We run VASP with PBEsol at several values of the biaxial strain in the (001) plane until the mean nearest-neighbour distance of Ni4Si3Ge (Pm) lies within 0.0020 Å of 2.2873 Å. Runs are possible only at -2.4, -1.2, 0, +1.2 and +2.4 %, and the search therefore stays within this set.

The first run, at 0 %, gives 2.2792 Å. So far the value is too low. We know that stretching a crystal usually moves its atoms apart. The next run therefore uses +1.2 % and returns 2.2876 Å.

The result meets the target of 2.2873 Å within the tolerance, so the search stops here. An interpolation between the runs gives 2.2873 Å at roughly +1.16 %.